Finding the number of layers that gives WS2 (R3m) a set minimum direct gap

At which number of layers does WS2 (R3m) reach a minimum direct gap of 1.89 eV, within 0.01 eV? rev-vdW-DF2 calculations in CP2K answer this. The available settings are 1, 2, 3 and 4 layers, and no others.

A first run at 4 layers yields 1.70 eV. With the extreme setting the value is too low, which leaves settings on one side only. 3 layers comes next and gives 1.76 eV.

Going on in the same direction, the run at 2 layers gives 1.82 eV. Not far enough yet. Further on, at 1 layer, the result is 1.89 eV. The target of 1.89 eV is met within the tolerance, and the search stops here.